**Searching crystals that contain scandium for a target transverse speed of sound**

The target is a transverse speed of sound of 5.37 km/s, with a tolerance of 0.04 km/s, among 9 crystals that contain scandium. Each candidate is calculated in turn with PET-MAD-S 1.6+D3(BJ) in UPET. Each candidate's volume per atom comes from earlier calculations and is shown in the following table.

| candidate | structure | volume per atom (Å³) |
|---|---|---|
| Sc2AlN3 | P-3m1 | 10.13 |
| YScAl4N6 | Pm | 9.96 |
| Sc2GaN3 | P-3m1 | 10.51 |
| ScInN2 | I4_1/amd | 11.81 |
| Y2Sc3In2N7 | Imm2 | 12.54 |
| YSc2AlN4 | P2/m | 11.42 |
| MgScS2I | I-4m2 | 26.38 |
| YSc2GaN4 | P2/m | 11.69 |
| YSc2InN4 | P2/m | 12.36 |

Within crystals that contain scandium, earlier results point to a lower transverse speed of sound for those with a larger volume per atom, in most cases. This serves as a guide in the search.

First in line is Sc2AlN3, with a transverse speed of sound of 6.28 km/s.

Since the value is above the target, a candidate with a larger volume per atom is chosen: YSc2InN4, at 12.36 Å³. Its result is 4.62 km/s.

Drawing a straight line through the last two points, the target lies near a volume per atom of 11.35 Å³. The closest candidate left is YSc2AlN4, at 11.42 Å³, with a result of 5.38 km/s.

YSc2AlN4 meets the target with 5.38 km/s, close enough to 5.37 km/s, after three runs.